## Longitudinal speed of sound screening of crystals that contain arsenic

We calculate the longitudinal speed of sound of 15 crystals that contain arsenic one by one with PET-OMAD-S in UPET 0.3.1 until one lands within 0.1 km/s of 3.7 km/s.

We have the mean atomic mass for all candidates in advance, as listed here.

\begin{tabular}{lrr}
\hline
candidate & structure & mean atomic mass (u) \\
\hline
Al6Sb3AsP2 & Pmm2 & 55.34 \\
Al3SbAs2 & Cm & 58.76 \\
V6SiAs & Pm-3 & 51.08 \\
In3Sb2As & I-4m2 & 110.48 \\
Ga3InAsP3 & P3m1 & 61.48 \\
AlIn2SbAs2 & I-4m2 & 88.04 \\
GaIn4SbAs4 & R3m & 95.05 \\
Al5Sb4As & Cm & 69.69 \\
In3SbAsP & P3m1 & 95.35 \\
GaB2SbAs2 & P3m1 & 60.49 \\
InB7As3P5 & Cm & 35.63 \\
ZnGeAs2 & I-42d & 71.96 \\
SnAs & rock salt & 96.82 \\
In3As2P & P3m1 & 87.55 \\
Ga3InAsN3 & Cm & 55.12 \\
\hline
\end{tabular}

Among crystals that contain arsenic, those with a higher mean atomic mass mostly have a lower longitudinal speed of sound, according to earlier results. We use this to choose the next candidate.

First, Al3SbAs2 yields 5.2 km/s. The result exceeds the target. We move to a higher mean atomic mass and take In3As2P (87.55 u), which yields 4.1 km/s. A linear estimate places the target at about 98.02 u in mean atomic mass, so we run SnAs, whose mean atomic mass of 96.82 u is nearest. The result is 4.0 km/s. To bring the value down, we pick a crystal with a higher mean atomic mass, In3Sb2As at 110.48 u. It gives 3.6 km/s. That value meets the target, which identifies this crystal and ends the search.